Finding a crystal with a target density among crystals that contain titanium

The aim is to find which of 9 crystals that contain titanium has a density of 5.2 g/cm³ within 0.2 g/cm³. Calculations with SevenNet-0 in SevenNet treat the candidates one after the other.

We list the known mean atomic mass of the candidates below.

| candidate | structure | mean atomic mass (u) |
|---|---|---|
| TiSi5N8 | Pm | 21.5 |
| TiSiP2O | Cc | 30.8 |
| TiAl8CoCu2 | P422 | 37.5 |
| Zr2Hf2TiWN6 | C2 | 71.3 |
| ZrTiVN3 | P-3m1 | 38.7 |
| Zr2HfTiSi4 | Pm | 65.1 |
| Sr2TiSnO6 | P4/mmm | 43.8 |
| HfTiCu3 | P4mm | 83.4 |
| SrCaTi2O6 | I-42m | 31.9 |

In earlier results for crystals that contain titanium, crystals with a higher mean atomic mass mostly show a higher density. The search relies on this trend. Our first calculation, for ZrTiVN3, gives 6.3 g/cm³. To bring the value down, we move to TiSiP2O, which has a lower mean atomic mass (30.8 u). Its result is 2.7 g/cm³. A linear estimate from the last two results places the target near a mean atomic mass of 36.3 u. The nearest remaining candidate, TiAl8CoCu2 with 37.5 u, yields 4.1 g/cm³. The search ends here without a match. Taken together with the rule that guides the search, the results so far place the wanted crystal at a mean atomic mass between 37.5 u and 38.7 u, yet none of the untried candidates lies in that range. The closest result is that of ZrTiVN3, with 6.3 g/cm³.